### Finding the strain along [001] under uniaxial stress that gives Mg3Zn4CdO8 (Pm) its target uniaxial stress

The question for Mg3Zn4CdO8 (Pm) is at which strain along [001] under uniaxial stress its uniaxial stress reaches -2.8 GPa, within 0.3 GPa. We answer it with SevenNet-l3i5 calculations in SevenNet. Keep in mind that the calculations can only be done at -2, -1, +1 and +2 %.

We start at +2 % and get 2.8 GPa.

So far the result is too high. We know that more stretching needs more tensile stress, so that points to -1 % as the next setting. It gives -1.4 GPa.

The straight line through the two most recent runs hits the target around -2.0 %. At -2 %, the nearest available setting, we get -2.8 GPa.

Good enough: it is inside the tolerance band around -2.8 GPa, so no further runs are needed.